The question is at what pressure the lattice parameter c of W2MoO9 (P4/mmm) reaches 11.4548 Å, to within 0.0070 Å. It is answered by calculations with PET-OMat-S in UPET. We can run at 0, 2, 4 and 8 GPa and at no other settings.

We begin at 0 GPa, which gives 11.5294 Å.

Because pressure usually shortens the lattice parameters, and the current value is too high, 4 GPa is the setting to try next. It gives 11.4589 Å.

That is near enough to 11.4548 Å. Search finished after two runs.